**A worked example: screening crystals of four elements by longitudinal speed of sound**

Our goal is a crystal with a longitudinal speed of sound of 7.453 km/s, within 0.100 km/s, chosen from 9 crystals of four elements. The calculations use HSE12s in the unnamed plane-wave code, and we run them for one candidate at a time.

For each candidate, the mean atomic mass is already available. The table below lists it.

| candidate | structure | mean atomic mass (u) |
|---|---|---|
| Al4Co2AgRu | I4/mmm | 54.34 |
| AlGaCu2O4 | R-3m | 35.97 |
| Al4Co2RhRu | I4/mmm | 53.72 |
| YScAg2S4 | Cmm2 | 59.73 |
| Ga2Cu2Te3S | C2 | 85.17 |
| Ga2Cu2TeS3 | C2 | 61.29 |
| GaCuTeS | Cc | 73.23 |
| LiCoIrSi | F-43m | 71.54 |
| AlGaAu2O4 | R-3m | 69.33 |

When we choose among the candidates, a pattern from earlier results helps. In crystals of four elements, those with a higher mean atomic mass mostly have a lower longitudinal speed of sound.

To begin, we calculate Al4Co2AgRu and obtain a longitudinal speed of sound of 6.817 km/s. Too low, so next comes Al4Co2RhRu with a lower mean atomic mass of 53.72 u, giving 7.467 km/s. We can stop here: this crystal meets the target of 7.453 km/s.